The task is to determine the pressure that brings the lattice parameter a of Ti3SiC2 (P6_3/mmc) to 3.0530 Å ± 0.0010 Å, by calculations with r2SCAN+rVV10 in the unnamed plane-wave code. Runs can be performed at 0, 1.5, 3 and 6 GPa and at no other settings.

The first run, at 0 GPa, gives 3.0614 Å.

It is established that pressure usually shortens the lattice parameters. With the value so far too high, the search continues at 1.5 GPa. The result is 3.0537 Å.

With 3.0537 Å at 1.5 GPa, the requirement is satisfied. In total, two runs were made.